**Picking out one of the crystals that contain phosphorus by its mean nearest-neighbour distance**

Out of 11 crystals that contain phosphorus, which one has a mean nearest-neighbour distance of 2.43 Å, within 0.03 Å? We calculate mean nearest-neighbour distance one candidate at a time with SevenNet-l3i5+D3(BJ) in SevenNet.

The table below gives the mean atomic mass for all candidates, known in advance.

```
candidate,mean atomic mass (u)
GaAlP2 (R3m),39.7
AuAsP2O7 (C2),40.5
Al3BP4 (P-43m),27.0
ZnPbP2 (I-42d),83.6
LiPO3 (R-3c),17.2
InP (zinc blende),72.9
TaNbP2O10 (P4mm),35.4
Al3Ga5As4P4 (Cm),53.3
Zn2PI (R3m),72.2
KPH2SO3 (Cm),19.0
AlP (zinc blende),29.0
```

Earlier results for crystals that contain phosphorus show that those with a higher mean atomic mass mostly have a larger mean nearest-neighbour distance. We can use that to guide the choice.

1. The first candidate is TaNbP2O10, which gives 1.61 Å.
2. Too low. Next is ZnPbP2, whose mean atomic mass is higher at 83.6 u, and it gives 2.45 Å.

So this is the crystal we were looking for.